We want to know at which biaxial strain in the (001) plane the minimum direct gap of MgGa2GeN4 (I-4) comes to 1.892 eV, allowing 0.005 eV either way. PBEsol calculations in VASP will tell us. The settings you can choose from are -0.75, 0, +0.75 and +1.5 %, and nothing in between can be run.

At +0.75 %, the first calculation gives 1.928 eV.

Too high so far. Since one run says nothing about the direction, we add a run at +1.5 %. It gives 1.892 eV. This lies within the tolerance of the target, so no further runs are needed.